Here we search for one setting. What biaxial strain in the (001) plane brings the mean nearest-neighbour distance of Si2GeN4 (Pm) to 1.758 Å? We accept any result within 0.001 Å. The runs use GPAW 26.7.0 with PBE. Runs are possible at -2, -1, 0, +1 and +2 %, and at no other setting.

Our starting point is 0 %. There the value is 1.763 Å. We are too high at the moment. Recall that stretching a crystal usually moves its atoms apart. This points us to -1 %, which gives 1.758 Å. The search ends here. 1.758 Å at -1 % meets the target of 1.758 Å.